## Matching a set density for HfSn3O8 (C222) by varying the biaxial strain in the (001) plane

At which biaxial strain in the (001) plane does the density of HfSn3O8 (C222) come to 6.663 g/cm³, within 0.006 g/cm³? Calculations with SevenNet-0+D3(BJ), run in SevenNet 0.13.0, are used to find out. Calculations are available only at -2.25, -1.5, -0.75 and 0 %.

The first run, at 0 %, gives 6.542 g/cm³. At this stage the result is too low. It is known that stretching a crystal usually lowers its density, so the search moved to -1.5 %, which gave 6.622 g/cm³. The last two runs, joined by a straight line, reach the target at approximately -2.27 %. The next run is therefore at -2.25 %, which gives 6.665 g/cm³. This lies within the tolerance, so the search ends here.